Setting biaxial strain in the (100) plane to obtain a target maximum atomic spin moment for FeCo2NiB2 (Fmm2)

The aim was to find the biaxial strain in the (100) plane at which the maximum atomic spin moment of FeCo2NiB2 (Fmm2) reached 1.76 μB, within 0.01 μB. Calculations with PBE in FLEUR MaX-R8.1 were used to answer this. The crystal structures had been relaxed with PBEsol before these calculations. Only the settings -3, -2, -1 and 0 % were available for the runs.

At 0 %, the first run gave 1.91 μB. A value that was too high came from the first run, which had used the setting at the end of the range. The search therefore continued with −2 % on the only side left, and this run gave 1.81 μB. The last two runs, joined by a straight line, pointed to about −3.0 %. At −3 %, the closest available setting, the result was 1.76 μB. This value was accepted as within the tolerance, which ended the search.